We search 11 crystals that contain zirconium for one with a formation energy of -1.63 eV/atom, within 0.06 eV/atom, and calculate the formation energy with vdW-DF-C09 in SIESTA 5.4.2 for one candidate at a time.

Earlier calculations provide the mean nearest-neighbour distance of each candidate, listed below.

| candidate | structure | mean nearest-neighbour distance (Å) |
|---|---|---|
| ZrHfSeO3 | Pmm2 | 2.1227 |
| ZrTiSi2 | Pmn2_1 | 2.5373 |
| ZrTi3N4 | Pm-3m | 2.1635 |
| ZrHfSi2 | P4/mmm | 2.6697 |
| ZrHf2Te2S4 | C2/m | 2.6028 |
| Zr5AlSiC3 | R3m | 2.4154 |
| ZrHf2TeSeS4 | Cm | 2.5808 |
| ZrHf2SnTe8 | P2/m | 2.8923 |
| ZrHf2Se2S4 | C2/m | 2.5624 |
| Zr5Si3 | P6_3/mcm | 2.7357 |
| ZrRh | CsCl type | 2.8234 |

The search relies on earlier results for crystals that contain zirconium, in which a larger mean nearest-neighbour distance mostly comes with a higher formation energy. The first candidate is ZrHf2Se2S4, and its formation energy comes out at -1.70 eV/atom. We are below the target and move to a larger mean nearest-neighbour distance: ZrHf2Te2S4, at 2.6028 Å, yields -1.50 eV/atom. To bring the value down, we take ZrHf2TeSeS4, a crystal with a smaller mean nearest-neighbour distance of 2.5808 Å. The result is -1.60 eV/atom. With this result the crystal matches -1.63 eV/atom, and the search stops after three runs.